I am looking for the pressure at which the density of AlNi (CsCl type) comes to 5.99 g/cm³ (within 0.01 g/cm³), using PBE in the unnamed plane-wave code. My runs are restricted to 0, 0.3, 0.7 and 3 GPa.

I started at 0 GPa, which gives 5.88 g/cm³. The value so far was too low. Since pressure raises the density, I moved to 0.3 GPa, on the side this points to, and obtained 5.89 g/cm³.

A straight line through the last two runs reaches the target at about 3.30 GPa. The nearest available setting is 3 GPa, which gives 5.99 g/cm³. That is close enough to the target of 5.99 g/cm³, and the search ends here.

The runs described in this report are summarised below in the order they were made.

| pressure (GPa) | density (g/cm³) |
|---|---|
| 0 | 5.88 |
| 0.3 | 5.89 |
| 3 | 5.99 |